Formation energy screening of crystals of space group P-4m2 that contain oxygen

Goal: pick, from 11 crystals of space group P-4m2 that contain oxygen, a crystal with a formation energy of −3.203 eV/atom within 0.040 eV/atom. The formation energy comes from PBEsol runs in VASP, one candidate at a time.

The table below lists the volume per atom of each candidate from earlier calculations.

```
candidate      volume per atom (Å³)
Zr2TaGeO8                      10.8
Zr2HfVO8                       10.5
ZrHfGe2O8                      12.3
ScNbO4                         10.4
ZrNbGe2O8                      10.5
ZrHfSn2O8                      14.0
ZrHfSi2O8                      11.3
TaBiO4                         12.2
ZrSO                           18.9
Zr2Hf4SiGeO16                  12.1
Zn3CdO4                        12.8
```

Earlier results show a trend within crystals of space group P-4m2 that contain oxygen. A larger volume per atom mostly comes with a higher formation energy, which points to the next candidate.

The first candidate is ZrHfSn2O8, with a formation energy of −2.625 eV/atom. To bring the value down, we pick a crystal with a smaller volume per atom, Zr2Hf4SiGeO16 at 12.1 Å³. It gives −3.127 eV/atom. The result exceeds the target. We move to a smaller volume per atom and take ZrHfSi2O8 (11.3 Å³), which yields −3.022 eV/atom. ZrHfSi2O8 breaks the rule of thumb and moves the value away from the target. Other factors besides volume per atom clearly matter, so the search proceeds. To bring the value down, we pick a crystal with a smaller volume per atom, Zr2HfVO8 at 10.5 Å³. It gives −3.188 eV/atom. This crystal fits the target of −3.203 eV/atom, and the search stops here.